At which thickness of a film with (010) faces does the minimum direct gap of MgZn2CdS4 (Cm) reach 3.03 eV, within 0.01 eV? r2SCAN calculations in VASP answer this. Calculations are available only at the following settings: 3.9, 5.9, 7.8 and 9.8 Å.

The search begins at 3.9 Å, with a result of 3.45 eV. Because the first setting lay at the limit of the range and the value came out too high, only one side is left to search. The run at 5.9 Å gives 3.05 eV. The last step fell short of the target, so the search continues to 7.8 Å, which gives 3.03 eV. With this value inside the tolerance, the search is complete after three runs.